This memo reports a search for the biaxial strain in the (001) plane at which Ta3W2C5 (Immm) has a strain normal to the plane of 0.4 %, to within 0.1 %. All runs use PBE in the unnamed plane-wave code. Only the following settings can be checked: -1, -0.5, +0.5 and +1 %.

At -1 %, the starting point, the result is 0.7 %. At this stage the value is too high. Given that a crystal that is stretched in a plane usually gets thinner across it, -0.5 % is the setting to try. It returns 0.4 %. The result meets the target (0.4 %) within tolerance. Search complete.